Which of 14 crystals that contain indium has a formation energy of -2.33 eV/atom, within 0.10 eV/atom, is examined here with PBEsol in Quantum ESPRESSO 7.5, the formation energy being calculated for one candidate at a time. The following table gives the mean atomic mass of every candidate, which is known in advance.

```
candidate,structure,mean atomic mass (u)
ScAl2InN4,Pm,34
Ga2In4Sb3As3,Cm,99
GaInSbAs,Pm,95
GaIn6Sb2As5,R3m,98
GaIn2As2P,P-4m2,80
AlInF6,R-3,32
YSc3In3N7,R3m,48
ScAlIn2O6,R3,40
Al2GaIn3P6,P3m1,54
Ga3In4BSb8,P3m1,103
AlIn4N5,I4/mmm,56
AlInCu,Fmmm,68
MgSc2In2CdO8,Pm,42
LaGaInCo,Cmmm,96
```

Earlier results for crystals that contain indium show that those with a higher mean atomic mass mostly have a higher formation energy. This trend was used to guide the choice of candidates. The first candidate is GaIn6Sb2As5, for which a formation energy of -0.14 eV/atom is obtained. To lower the result, a crystal with a lower mean atomic mass is selected: MgSc2In2CdO8 (42 u). Its calculation yields -2.30 eV/atom. The target of -2.33 eV/atom is reached within the tolerance, and the search was completed after two runs with this crystal.